Choosing the biaxial strain in the (0001) plane that gives Mn2InNi4Sb (R-3m) a wanted volume per atom

This search concerns Mn2InNi4Sb (R-3m) and its volume per atom. The target is 13.996 Å³, with a tolerance of 0.010 Å³. The setting to vary is the biaxial strain in the (0001) plane, and the runs use PET-OMat-S in UPET. Calculations are available only at -0.5, 0, +0.5 and +1 %.

We begin with a run at 0 %. This gives 13.804 Å³. At this point the value is too low. The relevant fact is that stretching a crystal usually gives it more volume. This points to +1 % as the next setting. The run gives 13.994 Å³. The result falls inside the tolerance. The search is complete.